At which pressure does the volume per atom of Zn3SeS2 (P6_3mc) reach 19.81 Å³, within 0.10 Å³? We answer this with calculations using SevenNet-l3i5 in SevenNet 0.13.0. Runs can be done at 0, 2, 4, 6 and 8 GPa, and at no other setting.

At 0 GPa, the first run gives 21.41 Å³. At this point the result is too high. It is known that pressure lowers the volume per atom. Applying this, the next setting is 4 GPa, and the run gives 20.26 Å³. A linear estimate from the last two runs puts the target near 5.6 GPa. We use the closest available setting, 6 GPa. It gives 19.79 Å³. No further runs are needed, because this value is within the tolerance. In total, the search took three runs.